**Screening crystals that contain zinc for a target band gap**

The question here is which of 11 crystals that contain zinc has a band gap of 1.7 eV, within 0.1 eV. The band gap is calculated for one candidate at a time with r2SCAN-L in VASP 6.6.1. Structural relaxation was carried out earlier with r2SCAN, and the relaxed structures served as input for these calculations. The table below gives the mean atomic mass of each candidate, which is available before the search begins.

| candidate | structure | mean atomic mass (u) |
|---|---|---|
| Zn2Ge2Sb3P | C2 | 84.03 |
| ZnS | wurtzite | 48.72 |
| ZnO | wurtzite | 40.69 |
| HfZnCu2S4 | I-4 | 62.40 |
| Zn4S3O | P6_3mc | 46.71 |
| BaZn3Ga | I4mm | 80.64 |
| InGaZnO4 | R3m | 44.85 |
| Zn4PbSe2S3 | I4mm | 72.28 |
| SrZnAu5 | I-4m2 | 162.55 |
| ZnGeO3 | R-3 | 37.20 |
| Ti4ZnPbN2 | P-6m2 | 61.51 |

For crystals that contain zinc, a higher mean atomic mass has mostly been found together with a smaller band gap in earlier results. The search uses this to decide which candidate to calculate next. For SrZnAu5, the first crystal calculated, the band gap is 0.0 eV. The result falls short of the target, so the search moves to Zn2Ge2Sb3P, whose mean atomic mass of 84.03 u is lower. It gives 0.3 eV. Since the result lies below the target, a crystal with a lower mean atomic mass is taken next: ZnGeO3, at 37.20 u, which gives 2.8 eV. From the last two points, a linear estimate suggests a mean atomic mass of roughly 57.81 u. The candidate nearest to this is Ti4ZnPbN2, with 61.51 u, and its result is 0.0 eV. Drawing a straight line through the two most recent results places the target near a mean atomic mass of 46.75 u. The nearest remaining crystal is Zn4S3O, at 46.71 u, which yields 1.7 eV. Since the result lies within the tolerance around the target of 1.7 eV, this crystal is the one sought, and the search is complete.